Here 11 crystals that contain gallium are searched for an elastic constant C11 of 85.83 GPa, within 10.00 GPa, with one candidate at a time calculated by PET-OMat-S in UPET.

Values of the formation energy for all candidates are available from earlier calculations and appear below.

```
candidate   structure  formation energy (eV/atom)
GaFe3N          Pm-3m                      -0.188
AlGaBiSb         P3m1                      -0.014
Ga7InSb8        F-43m                      -0.129
YSc2GaN4       I4/mmm                      -1.338
GaIn4N5           R3m                      -0.029
GaNiCu           P3m1                      -0.044
AlGa4Sb3N2        R3m                       0.187
Ga6CuRu         P-6m2                      -0.054
AlGa2Bi3       P6_3mc                       0.070
AlGa2P2N        I-4m2                      -0.344
GaAlN2           P3m1                      -0.985
```

Earlier results for crystals that contain gallium show that those with a higher formation energy mostly have a lower elastic constant C11, which guides the choice among these candidates.

To begin with, AlGaBiSb is calculated and yields 73.45 GPa.

Too low a result calls for a lower formation energy, and Ga6CuRu, with -0.054 eV/atom, gives 84.13 GPa.

The crystal thus meets the target within the tolerance, and the search ended.